The aim is to find the biaxial strain in the (001) plane at which CsF (rock salt) has a volume per atom of 27.07 Å³, to within 0.06 Å³. I use PBEsol+D3 in SIESTA. Available settings: 0, +1, +2 and +3 %. Calculations at other settings are not possible.

My first run is at 0 %. It gives 25.84 Å³. So far the result is too low. Because stretching a crystal usually gives it more volume, the next run used +1 %. It gives 26.22 Å³.

A straight line through the last two runs reaches the target at about +3.2 %. The nearest available setting is +3 %, which gives 27.05 Å³. This meets the target within the tolerance, which ends the search after three runs.